Goal: a band gap of 1.57 eV (within 0.02 eV) for AlGaCu2O4 (P-3m1), to be reached by adjusting the biaxial strain in the (10-10) plane. All runs used rSCAN in VASP 6.6.1. The calculations started from structures already relaxed with PBEsol. Settings available for the runs: 0, +1.2, +2.4 and +3.6 %. Nothing in between could be run.

A first calculation at +3.6 % gave 1.31 eV. The result of the first run, made at an end of the range of settings, was too low. That left only the settings on one side. +1.2 % was tried next and gave 1.58 eV. The result lay within the tolerance, so the search stopped there. An interpolation between the runs put the exact value of 1.57 eV at about +1.29 %.